# Locating the biaxial strain in the (100) plane at which NiRu2 (P4/nmm) reaches a target volume per atom

For NiRu2 (P4/nmm), we search for the biaxial strain in the (100) plane that brings the volume per atom to 12.260 Å³ within 0.030 Å³. Each run is a PET-MAD-S 1.6 calculation in UPET 0.3.1. Only the settings -2, -1, 0, +1 and +2 % can be computed, and the search is restricted to these values.

We start at 0 % and obtain 12.549 Å³.

The result so far is too high, and stretching a crystal usually gives it more volume. On that basis the search continues with -2 %, which returns 12.245 Å³.

With this result inside the tolerance, the search is complete. It took two runs in total.

An interpolation between the runs suggests that exactly 12.260 Å³ lies at about -1.90 %.